Which of 8 crystals that contain aluminium has an effective hole mass of 2.740 mₑ, within 0.080 mₑ? To answer this, we calculate the effective hole mass with revTPSS in VASP 6.6.1, one candidate at a time. Before these calculations, the structures had been relaxed with another method, r2SCAN. Earlier calculations already give the minimum direct gap of each candidate, as listed in the table below.

| candidate | structure | minimum direct gap (eV) |
|---|---|---|
| Sc2AlIn2N5 | R-3m | 1.846 |
| Al2Ga3InAs6 | Cm | 0.722 |
| NbAlSiGeO8 | I-4m2 | 3.809 |
| Al2Ga3InP6 | Cm | 1.451 |
| Zn2AlGa3O8 | R-3m | 3.001 |
| Sc3AlInN5 | Imm2 | 1.071 |
| TaNbAl2O8 | Cm | 4.040 |
| La2ScAlSe6 | Fm-3m | 0.834 |

Among crystals that contain aluminium, earlier results show a general pattern: where the minimum direct gap is larger, the effective hole mass is mostly larger as well. This helps guide the search. First we calculate Zn2AlGa3O8 and obtain 1.843 mₑ. Below the target: a larger minimum direct gap is needed, and TaNbAl2O8, at 4.040 eV, gives 2.713 mₑ. This crystal therefore meets the target, and the search stops after two runs.